What share of Ga replaced by Al brings the lattice parameter c of Ga2Cu (P4/mmm) to 5.900 Å, within 0.001 Å? This was settled by calculations with SevenNet-0, using SevenNet 0.13.0. Only 0, 6.25, 12.5 and 25 % are available as settings for these runs.

The first run, at 6.25 %, gave 5.894 Å. Too low a value was obtained, and one run does not show which way to go. A second run at 25 % gave 5.877 Å. The step took the value further from the target, so 0 %, on the opposite side, was tried next. It gave 5.900 Å. This lies within the tolerance, and the search was stopped after three runs.